Finding the share of Sr replaced by Ca at which Sr2LiPt (Cm) reaches a target volume per atom

The exercise asked at which share of Sr replaced by Ca the volume per atom of Sr2LiPt (Cm) reached 28.5 Å³, within 0.3 Å³. Calculations with PET-OMat-S in UPET were used to answer it. The available settings were 0, 33.3, 50, 83.3 and 100 %, and no calculations were made between or beyond them.

At 100 %, the first calculation gave 27.7 Å³. With the first run at the end of the available range and its result too low, every remaining candidate lay on one side. We took 83.3 % next and obtained 28.5 Å³. This was within the tolerance of the target, and the search ended after two runs.